Using PBEsol in GPAW with local orbitals, we search for the thickness of a film with (101) faces at which the band gap of ZnGa2S4 (I-42m) equals 2.03 eV to within 0.02 eV. All crystal structures had first been relaxed with r2SCAN, and the calculations were then carried out on those structures. Here the choice is limited: a run can be performed at 4.7, 9.3, 14 and 18.6 Å, and at no other setting.

We begin at 18.6 Å, where the calculation yields 1.83 eV. A value that is too low at an end of the range tells us which way to go, since settings exist on one side only. The next step is 9.3 Å, and this run gives 2.04 eV. That falls within the tolerance, so no further runs are needed, and the search is complete after two runs.